We ask which of 13 crystals of space group Immm has a density of 6.02 g/cm³, within 0.30 g/cm³. The density is calculated with PBE in VASP 6.6.1, one candidate at a time. The following table gives the mean atomic mass, already available for all candidates.

| candidate | mean atomic mass (u) |
|---|---|
| GaInSe | 87.84 |
| PdRu2B4 | 50.26 |
| FeW2B2 | 89.03 |
| YPtC2N2 | 56.00 |
| LiH2 | 2.99 |
| Si2N | 23.39 |
| CrMo2Si6 | 45.82 |
| Hf3B2Cl4 | 77.65 |
| CaSi2N2 | 24.85 |
| BaZr2O3 | 61.30 |
| Zr3S2 | 67.56 |
| Cu | 63.55 |
| Ba2BiSb2 | 145.43 |

Within crystals of space group Immm, earlier results link a higher mean atomic mass to a higher density in most cases, which offers a guide for the search. We begin with FeW2B2, for which the calculation gives 14.24 g/cm³. As the value is too high, the next candidate should have a lower mean atomic mass. For LiH2, with 2.99 u, the calculation gives 0.75 g/cm³. Fitting a straight line to the last two results places the target at a mean atomic mass of about 36.60 u. Among those left, CrMo2Si6 with 45.82 u comes closest, and the calculation returns 5.82 g/cm³. This crystal is therefore the one being looked for, and the search stops.